The question is which of 12 films that contain indium has a work function of 4.61 eV, to within 0.06 eV. To answer it, we calculate the work function candidate by candidate, using PBEsol in Quantum ESPRESSO.

The table below lists the mean nearest-neighbour distance for each candidate, taken from earlier calculations.

```json
[
  {"candidate": "LaIn3(111)", "crystal structure": "Cu3Au type", "film": "10.8 Å", "mean nearest-neighbour distance (Å)": 3.23},
  {"candidate": "AlIn4N5(110)", "crystal structure": "C2/m", "film": "9.1 Å", "mean nearest-neighbour distance (Å)": 2.10},
  {"candidate": "ScInCu2(110)", "crystal structure": "Heusler", "film": "6.7 Å", "mean nearest-neighbour distance (Å)": 2.70},
  {"candidate": "In3SbP2(010)", "crystal structure": "Imm2", "film": "6.4 Å", "mean nearest-neighbour distance (Å)": 2.58},
  {"candidate": "Ti9InSn2(0001)", "crystal structure": "–", "film": "7 Å, Sn at the surface", "mean nearest-neighbour distance (Å)": 2.84},
  {"candidate": "InAgAu(11-20)", "crystal structure": "R3m", "film": "6.2 Å", "mean nearest-neighbour distance (Å)": 2.72},
  {"candidate": "GaInP2(110)", "crystal structure": "–", "film": "8 Å, Ga at the surface", "mean nearest-neighbour distance (Å)": 2.50},
  {"candidate": "Sc2InN3(100)", "crystal structure": "P2_1/m", "film": "16.6 Å", "mean nearest-neighbour distance (Å)": 2.17},
  {"candidate": "Hf2Ti9In(0001)", "crystal structure": "–", "film": "7 Å, Hf at the surface", "mean nearest-neighbour distance (Å)": 2.83},
  {"candidate": "InBAsN(11-20)", "crystal structure": "R3m", "film": "5.2 Å", "mean nearest-neighbour distance (Å)": 1.77},
  {"candidate": "LaSc3In2(10-10)", "crystal structure": "–", "film": "9 Å, La at the surface", "mean nearest-neighbour distance (Å)": 2.97},
  {"candidate": "In2Pt3Sn4(111)", "crystal structure": "–", "film": "11 Å, In at the surface", "mean nearest-neighbour distance (Å)": 2.75}
]
```

To choose well, we use what earlier results show for films that contain indium, namely that a larger mean nearest-neighbour distance mostly comes with a smaller work function.

1. We start with Hf2Ti9In(0001). Its work function comes out as 4.34 eV.
2. Since the result is too low, the next candidate should have a smaller mean nearest-neighbour distance. We take ScInCu2(110) (2.70 Å) and get 4.18 eV.
3. Here the rule of thumb fails, since ScInCu2(110) gives a value further from the target. The mean nearest-neighbour distance is not all that matters, so we keep searching. We are below the target, which points to a smaller mean nearest-neighbour distance. The next candidate is GaInP2(110), with a mean nearest-neighbour distance of 2.50 Å, and it gives 5.23 eV.
4. A straight line through the last two results puts the target at a mean nearest-neighbour distance of about 2.62 Å. Of the crystals left, In3SbP2(010) comes nearest, with 2.58 Å, and it gives 4.62 eV.

This crystal meets the target of 4.61 eV, so no more candidates need to be checked. In total the search took four runs.